Among 15 crystals that contain lutetium, which one has a band gap of 2.712 eV, within 0.100 eV? We calculate the band gap one candidate at a time with WC in FLEUR. Before any of this, the structures had been relaxed with a different method, PBE. Here is the mean atomic mass for each candidate, known before we start:

```
candidate   structure  mean atomic mass (u)
LuScAl2O6        Pmma                    37
LuYBiP            R3m                   126
LuAu2          I4/mmm                   190
LuYAl2O6       P4/mmm                    41
Lu2YAl3O9        Cmmm                    44
LuBi        rock salt                   192
La2LuYO6           Pm                    64
Lu2Ga3In3        Pmm2                   113
LuPb2          I4/mmm                   196
LuAl2BiO6      P4/mmm                    53
LuCo3B2        P6/mmm                    62
Lu2O3           P-3m1                    80
Lu2ZnS4        spinel                    78
Lu2AlGaO6          R3                    54
LuGa3      Cu3Au type                    96
```

For crystals that contain lutetium, earlier results show that the mean atomic mass and the band gap mostly move in opposite directions, with a higher mean atomic mass going along with a smaller band gap, and that guides the search. We start with LuAu2, and its band gap comes out as 0.000 eV. Since that is too low, LuGa3, with a lower mean atomic mass of 96 u, is next. Result: 0.000 eV. The value is too low. The next choice is therefore LuYAl2O6, which has a lower mean atomic mass of 41 u, and its result is 2.883 eV. A straight line through the last two results puts the target at a mean atomic mass of about 44 u. Among the candidates left, Lu2YAl3O9 comes nearest with 44 u, and it gives 2.931 eV. Contrary to the rule of thumb, Lu2YAl3O9 ends up further from the target. Clearly more than the mean atomic mass matters, but the search continues. We're above the target, so we pick LuAl2BiO6, whose mean atomic mass of 53 u is higher. That gives 2.690 eV. That settles it: this crystal is the one we were looking for.